Selecting from crystals of space group I4/mmm by density

Which of 8 crystals of space group I4/mmm has a density of 6.734 g/cm³, within 0.300 g/cm³? The density is calculated with PBE in VASP 6.6.1, one candidate at a time. The table below gives the mean atomic mass of each candidate, known in advance.

```
candidate  mean atomic mass (u)
Ho2O                        115
MgTl2S2                      99
Be                            9
CuSi3                        37
W3Bi                        190
AgPb2                       174
MgCd3Se4                     85
Ge2Sb2Te                    103
```

Among crystals of space group I4/mmm, a higher mean atomic mass mostly goes with a higher density, according to earlier results. The search uses this as a guide.

The search starts with CuSi3, which gives 4.402 g/cm³.

The value lies below the target, so the next candidate needs a higher mean atomic mass. MgCd3Se4, with 85 u, gives 6.098 g/cm³.

A straight line through the last two results reaches the target at a mean atomic mass near 103 u. Next is Ge2Sb2Te, closest at 103 u, which gives 6.397 g/cm³.

By a linear estimate from the last two results, the target lies near a mean atomic mass of 123 u. The closest candidate left is Ho2O (115 u). It gives 7.804 g/cm³.

The search ends without a match. Based on the results so far and the rule that guided the search, the wanted crystal should have a mean atomic mass between 103 u and 115 u. None of the untried candidates falls in that range. The closest result was that of Ge2Sb2Te, at 6.397 g/cm³.